**Selection by ionisation energy within films that contain oxygen**

This section reports on a search among 15 films that contain oxygen for one with an ionisation energy of 7.1 eV, with a tolerance of 0.2 eV. Each candidate is calculated in turn with HSEsol in the unnamed plane-wave code. All calculations start from structures that had previously been relaxed with PBE. Earlier calculations provide the band gap for every candidate, as set out in the following table.

| candidate | crystal structure | film | band gap (eV) |
|---|---|---|---|
| AlInO3(11-20) | R3m | 11.5 Å | 2.96 |
| MgZn2O3(11-20) | P3m1 | 9.8 Å | 3.12 |
| Ta2O5(010) | Pmmn | 19.7 Å | 2.44 |
| CoAgO2(11-20) | P6_3/mmc | 7.2 Å | 1.89 |
| TiWO5(100) | Pmn2_1 | 3.8 Å | 4.25 |
| SnSiO4(010) | – | 10 Å, O at the surface | 2.68 |
| AlInCu2O4(11-20) | P-3m1 | 7.8 Å | 1.48 |
| TiO2(110) | C2/m | 3.6 Å | 4.75 |
| TaVO5(100) | Pmn2_1 | 9.4 Å | 3.03 |
| TiSiO4(100) | Cmmm | 6.3 Å | 4.82 |
| Si2SO3(100) | – | 8 Å, S at the surface | 1.60 |
| MgTiO3(0001) | R-3 | 18.7 Å | 3.73 |
| HfTiO4(001) | P2/c | 10.3 Å | 3.76 |
| KLaHf2O6(100) | Imm2 | 5.9 Å | 4.77 |
| SiO2(100) | – | 8 Å, O at the surface | 6.44 |

Earlier results for films that contain oxygen show that those with a larger band gap mostly have a higher ionisation energy, and this guides the choice of candidates.

1. The first candidate is TiWO5(100), whose ionisation energy comes out as 8.1 eV.
2. Since the value exceeds the target, the next candidate was chosen with a smaller band gap. This is MgZn2O3(11-20), at 3.12 eV, and the result was 6.7 eV.
3. A linear estimate from the last two results suggests a band gap of roughly 3.44 eV. The closest remaining candidate is MgTiO3(0001), with 3.73 eV, whose calculation yielded 5.2 eV.
4. The result for MgTiO3(0001) moved away from the target, contrary to the rule of thumb, which indicates that band gap is not the only factor. The search continues. Because the result is too low, a candidate with a larger band gap followed, namely HfTiO4(001) with 3.76 eV. The calculated value is 7.1 eV.

This crystal meets the requirement, and the search is accordingly closed.